Finding the biaxial strain in the (0001) plane for a target density in ZrTiS4 (P-3m1)

At which biaxial strain in the (0001) plane does the density of ZrTiS4 (P-3m1) come to 3.53 g/cm³? The answer is found by calculations with PBE+D3(BJ) in VASP 6.6.1. A deviation of up to 0.01 g/cm³ is accepted. The available settings are limited to 0, +1, +2 and +3 %.

The first run is at 0 %. It gives 3.71 g/cm³. The current value is too high. It is known that stretching a crystal usually lowers its density. The search therefore moves to +2 %, which gives 3.59 g/cm³. The last two results define a straight line. This line meets the target at about +3.0 %. The next run uses the nearest setting, +3 %, and gives 3.54 g/cm³. This meets the tolerance. The workflow ends the search.

The following table summarizes every run. Rows follow the order in which the runs were made.

| strain (%) | density (g/cm³) |
|---|---|
| 0 | 3.71 |
| 2 | 3.59 |
| 3 | 3.54 |